Among 10 crystals of four elements, we are looking for a maximum zone-centre phonon frequency without LO shift of 766.7 cm⁻¹, within 20.0 cm⁻¹, calculating one candidate after another with SevenNet-l3i5 in SevenNet. For each candidate, the volume per atom is known from calculations done before. The values are:

| candidate | structure | volume per atom (Å³) |
|---|---|---|
| VPbSeO2 | P4/mmm | 16.18 |
| TaPb2AsS6 | C2/m | 23.51 |
| CaZrAg2Te4 | Cmm2 | 29.13 |
| Fe2CoNi3B6 | Amm2 | 8.09 |
| GaInAsN | P3m1 | 19.65 |
| Mg2SnPCl3 | P4/mmm | 22.78 |
| LaYAl2O6 | I-42m | 10.77 |
| SiGeSn2O8 | C2/m | 10.67 |
| Zr2HfPb3O9 | Cmmm | 14.76 |
| Ti3Al2Mo3C4 | P-3m1 | 12.77 |

Previous calculations on crystals of four elements show a pattern: where the volume per atom is larger, the maximum zone-centre phonon frequency without LO shift is mostly lower. This steers our choice.

Our first calculation, for Ti3Al2Mo3C4, gives 657.9 cm⁻¹. To bring the value up to the target, we chose a crystal with a smaller volume per atom, namely SiGeSn2O8 at 10.67 Å³. The result is 772.5 cm⁻¹. With that, we have found the crystal we wanted, and no further candidates need checking.